At what biaxial strain in the (0001) plane does CaLiAlF6 (P-31c) reach a minimum direct gap of 13.79 eV, to within 0.01 eV? I run GLLB-SC calculations in GPAW to answer that. For the structures, I rely on relaxations done with PBEsol before the present calculations. I can run the calculations at -1.5, -0.75, 0, +0.75 and +1.5 % and at no other settings.

At -0.75 %, the first run comes out at 13.89 eV. Too high so far, and one point does not show which way to move. A second run at 0 % gives 13.83 eV. Going by a straight line through the last two points, the target lies at about +0.50 %. So I take +0.75 %, the nearest setting, which gives 13.77 eV. Although 13.79 eV falls between the results for the neighbouring settings 0 % and +0.75 %, neither of them comes within the tolerance, so the search ends without a match. Of the two, +0.75 % comes closest with 13.77 eV, and interpolating linearly between them puts the target near +0.50 %.